# Tuning the volume per atom of Pt (fcc) by biaxial strain in the (001) plane

At which biaxial strain in the (001) plane does Pt (fcc) have a volume per atom of 15.093 Å³, within 0.010 Å³? To be answered by PBEsol calculations in VASP 6.6.1. Runs are available only at -0.8, 0, +0.8 and +1.6 %.

Run 1, at 0 %: 15.018 Å³. Value so far is too low. Since stretching a crystal usually gives it more volume, the next setting is +0.8 %, which gives 15.091 Å³. The result is close enough to 15.093 Å³. Search ends.